What biaxial strain in the (001) plane brings the density of MgGa2O4 (spinel) to 4.958 g/cm³, within 0.006 g/cm³? This was settled by calculations with GFN1-xTB, using tblite. Only -2, -1, 0, +1 and +2 % are available as settings for these runs.

First, a run at 0 % was made, giving 4.898 g/cm³. It is known that stretching a crystal usually lowers its density. With the current value too low, the search was therefore moved to -1 %, where 4.928 g/cm³ was found. By a linear estimate through the last two runs, about -2.0 % would be needed. At -2 %, the nearest setting available, 4.959 g/cm³ was obtained. The target of 4.958 g/cm³ is met within the tolerance, so no further runs were needed.